Which of 12 crystals that contain zinc has a shear modulus of 28.6 GPa, within 0.6 GPa? The candidates were calculated one at a time with Stillinger-Weber in LAMMPS to answer this.

The following table gathers the mean nearest-neighbour distance of the candidates, taken from earlier calculations.

```json
[
  {"candidate": "ZnCd3Se3S", "structure": "R3m", "mean nearest-neighbour distance (Å)": 2.49},
  {"candidate": "Zn4TeSe2S", "structure": "Aem2", "mean nearest-neighbour distance (Å)": 2.44},
  {"candidate": "ZnCdHg2S4", "structure": "Cm", "mean nearest-neighbour distance (Å)": 2.44},
  {"candidate": "Zn4Te3S", "structure": "Cm", "mean nearest-neighbour distance (Å)": 2.50},
  {"candidate": "ZnCd2Hg3Te6", "structure": "P1", "mean nearest-neighbour distance (Å)": 2.74},
  {"candidate": "Zn3Cd3Te4Se2", "structure": "Pm", "mean nearest-neighbour distance (Å)": 2.60},
  {"candidate": "ZnCd7Te8", "structure": "P3m1", "mean nearest-neighbour distance (Å)": 2.77},
  {"candidate": "ZnCd2Te3", "structure": "C2", "mean nearest-neighbour distance (Å)": 2.71},
  {"candidate": "Zn2Cd3Te3S2", "structure": "R3m", "mean nearest-neighbour distance (Å)": 2.56},
  {"candidate": "Zn5Cd3S8", "structure": "P3m1", "mean nearest-neighbour distance (Å)": 2.37},
  {"candidate": "ZnCd5SeS5", "structure": "P2", "mean nearest-neighbour distance (Å)": 2.47},
  {"candidate": "Zn3Te2Se", "structure": "P6_3mc", "mean nearest-neighbour distance (Å)": 2.55}
]
```

Earlier results for crystals that contain zinc show that those with a larger mean nearest-neighbour distance mostly have a lower shear modulus, and this guided the choice of candidates. The first calculation, for ZnCd7Te8, gives a shear modulus of 19.9 GPa. As the result falls short of the target, Zn3Cd3Te4Se2, with a smaller mean nearest-neighbour distance of 2.60 Å, is calculated next and gives 24.7 GPa. From a straight line through the last two results, the target should lie at a mean nearest-neighbour distance of about 2.46 Å. Among the remaining crystals, ZnCd5SeS5, at 2.47 Å, is closest and gives 37.7 GPa. A straight line through the last two results puts the target at a mean nearest-neighbour distance of about 2.56 Å. Of the candidates left, Zn2Cd3Te3S2 comes nearest, at 2.56 Å, and it gives 24.0 GPa. A linear estimate from the two latest results places the target near a mean nearest-neighbour distance of 2.53 Å, so Zn3Te2Se, whose mean nearest-neighbour distance of 2.55 Å is the closest among those remaining, is next. It gives 28.3 GPa. That matches 28.6 GPa within the tolerance, so this crystal is the one being looked for.